The search seeks, among 11 crystals of two elements, one with a shear modulus of 32.4 GPa to within 3.0 GPa, calculating each candidate in turn with PET-OMat-S in UPET 0.3.1. From earlier calculations, the candidates have the following mean nearest-neighbour distances.

| candidate | structure | mean nearest-neighbour distance (Å) |
|---|---|---|
| NaCu2 | cubic Laves | 2.699 |
| W6C5 | C2/m | 2.163 |
| Fe2Te3 | P-31c | 2.549 |
| SrNi5 | P6/mmm | 2.518 |
| Zr3N4 | Fd-3m | 2.140 |
| SrHg | CsCl type | 3.475 |
| AlCo | CsCl type | 2.469 |
| Be3Ni | Cu3Au type | 2.284 |
| Si5Pb | P-1 | 2.406 |
| Ge7Pb | Pmm2 | 2.535 |
| Ge3Sb4 | P6_3/m | 2.745 |

In earlier results for crystals of two elements, those with a larger mean nearest-neighbour distance mostly showed a lower shear modulus. Candidates are chosen with this in mind. Starting with AlCo, the result is 101.8 GPa. The value is too high. Ge3Sb4 is calculated next, because its mean nearest-neighbour distance of 2.745 Å is larger. The result is 8.6 GPa. From the last two results, a linear estimate gives a mean nearest-neighbour distance of about 2.675 Å. The closest candidate left is NaCu2 (2.699 Å), which gives 28.3 GPa. To raise the result, Ge7Pb, with a smaller mean nearest-neighbour distance of 2.535 Å, is calculated next: 31.5 GPa. It is thus the crystal sought, found after four runs.